Goal: which of 16 crystals that contain chlorine has a longitudinal speed of sound of 2.86 km/s, within 0.07 km/s? Longitudinal speed of sound calculated one candidate at a time, with PET-OMAD-S in UPET.

Below is the volume per atom for every candidate, taken from earlier calculations.

```
candidate           structure  volume per atom (Å³)
KAg3Cl4                 Pm-3m                 22.20
CsPbI2Cl               P4/mmm                 43.98
RbKCl2                 P4/mmm                 32.91
PbCl2                    Pnma                 25.64
KHgCl3       cubic perovskite                 28.43
CsRb2Cl3                P-3m1                 30.90
Na4H3Cl                 Pm-3m                 17.37
RbCdCl3      cubic perovskite                 27.69
K2BrCl                 P4/mmm                 32.90
Ca6Bi3Br2Cl              P31m                 35.34
Cs3Br2Cl                P-3m1                 36.64
SrCl2                fluorite                 27.47
NaAgCl2                  P3m1                 21.08
Sr2H2BrCl                P4mm                 19.88
Na4BrCl3                Pm-3m                 23.15
Cd2AsCl                   R3m                 29.01
```

Earlier results on crystals that contain chlorine: as the volume per atom rises, the longitudinal speed of sound mostly falls. A larger volume per atom usually means a lower longitudinal speed of sound. This guides which candidate to try.

Started with Na4BrCl3. Got 4.18 km/s.

Over target, so larger volume per atom next. Candidate Ca6Bi3Br2Cl, volume per atom 35.34 Å³. Result: 2.91 km/s.

That matches the target of 2.86 km/s. This is the crystal we looked for.